## Adjusting the biaxial strain in the (0001) plane until AlBN2 (R3m) has the wanted minimum direct gap

You want to know what biaxial strain in the (0001) plane brings the minimum direct gap of AlBN2 (R3m) to 3.765 eV, give or take 0.007 eV. I find out with LDA in GPAW 26.7.0. These values use structures that I first relax with PBEsol. Keep in mind that the setup allows -1.6, -0.8, 0, +0.8 and +1.6 % and nothing else.

Starting at +1.6 %, I get a value of 3.905 eV.

The first run was made at an extreme of the available settings, and the value obtained was too high. Only the settings on one side therefore remain, and 0 % is taken next. It gives 3.860 eV.

The step helps but falls short, so -1.6 % is next. It gives 3.765 eV.

That is within the tolerance, and the search stops here.

You can find every run from above in this table, kept in the order in which I made them.

| strain (%) | minimum direct gap (eV) |
|---|---|
| 1.6 | 3.905 |
| 0 | 3.860 |
| -1.6 | 3.765 |